# Na9Ga4 (Cmcm): adjusting the pressure to obtain a set mean nearest-neighbour distance

For Na9Ga4 (Cmcm), the pressure was varied to bring the mean nearest-neighbour distance to 2.7937 Å, within 0.0060 Å. Each run was a PBEsol calculation in the unnamed plane-wave code. We were able to run the calculations at 0, 1, 2 and 3 GPa and at no other settings.

The first setting tried was 0 GPa, and the result was 2.9044 Å. At this point the value was too high. From physics, pressure usually brings the atoms closer together. Following this, 2 GPa was run next and gave 2.8217 Å. A linear estimate based on the last two runs gave about 2.7 GPa. The run at the nearest available setting, 3 GPa, gave 2.7910 Å. This was within the tolerance of the target, so the search ended.

All the runs described above are listed in the table below, in the order in which they were carried out.

```
pressure (GPa),mean nearest-neighbour distance (Å)
0,2.9044
2,2.8217
3,2.7910
```